## Target effective electron mass in crystals that contain gallium

Goal: find, among 12 crystals that contain gallium, a crystal whose effective electron mass is within 0.03 mₑ of 0.83 mₑ. The effective electron mass of each candidate is calculated separately with PBE in VASP 6.6.1. Values of band gap from earlier calculations are available for all candidates and are shown in the following table.

| candidate | structure | band gap (eV) |
|---|---|---|
| Sc3Ga2InN6 | C2 | 1.7 |
| Sc2GaIn2N5 | R3m | 1.6 |
| LaGaO3 | Imma | 3.1 |
| Zn2GaIn3O8 | Cm | 0.8 |
| AlGa3In4N8 | P-4 | 0.5 |
| YGaO3 | I4/mcm | 3.6 |
| YGaIn2N4 | Cm | 0.4 |
| Ga2InB3N6 | P3m1 | 0.5 |
| AlGaIn4N6 | Cm | 0.4 |
| NaLiGa2Te4 | I-4 | 1.5 |
| AlGa4N5 | I-4m2 | 1.9 |
| Cs2GaAgCl6 | P-3m1 | 2.4 |

Earlier results show a trend for crystals that contain gallium. Those whose band gap is larger mostly have a larger effective electron mass, and this guides the selection.

Candidate 1, Ga2InB3N6, yields 0.45 mₑ. That is too low, so a crystal with a larger band gap comes next: AlGa4N5, with a band gap of 1.9 eV. It gives 0.18 mₑ. The result for AlGa4N5 departs from the expected trend, which shows that the band gap is only a rough guide. The search proceeds. Since the value is below the target, the next candidate has a larger band gap: YGaO3 at 3.6 eV, giving 0.82 mₑ. This crystal meets the target of 0.83 mₑ, and the search stops here.